Which of 11 crystals of space group Fm-3m has a band gap of 2.142 eV, within 0.100 eV? We calculate the band gap one candidate at a time with RPBE in GPAW 26.7.0.

Earlier calculations give the formation energy of each candidate. They are listed below.

```
candidate  formation energy (eV/atom)
Ba2ZrSnO6                       −2.56
LaScAl2O6                       −2.80
LaLuAl2O6                       −2.91
Ba2TiSnO6                       −2.42
LaAl2BiO6                       −2.40
AuW3                             0.57
Ba2SnPbO6                       −1.73
NaZn2CuH6                        0.38
K2TaNbO6                        −2.40
Ta3Fe                            0.04
Au3W                             0.57
```

Earlier results show a trend for crystals of space group Fm-3m. A higher formation energy usually comes with a smaller band gap. We choose candidates with this in mind.

1. First candidate: Ta3Fe, with 0.000 eV.
2. Since the result is too low, the next candidate has a lower formation energy: LaAl2BiO6, at −2.40 eV/atom, giving 2.094 eV.

The result meets the target of 2.142 eV, so this is our crystal.